## Search over pressure for a target density in BaHfTi2O7 (Imma)

This section determines the pressure that gives BaHfTi2O7 (Imma) a density of 6.733 g/cm³, within 0.030 g/cm³, from r2SCAN+rVV10 calculations in the unnamed code. The available settings are limited to 0, 4, 8, 12 and 16 GPa.

The search begins at 0 GPa, which gives 6.471 g/cm³. The current value is too low. Since pressure raises the density, the next run uses 4 GPa and gives 6.610 g/cm³. The last two runs define a straight line that meets the target at about 7.5 GPa. We therefore calculate at 8 GPa, the nearest option, which gives 6.739 g/cm³. This lies within the tolerance of the target, and the search ends here.

We summarize all of these runs in the table below, listed in the order in which they ran.

| pressure (GPa) | density (g/cm³) |
|---|---|
| 0 | 6.471 |
| 4 | 6.610 |
| 8 | 6.739 |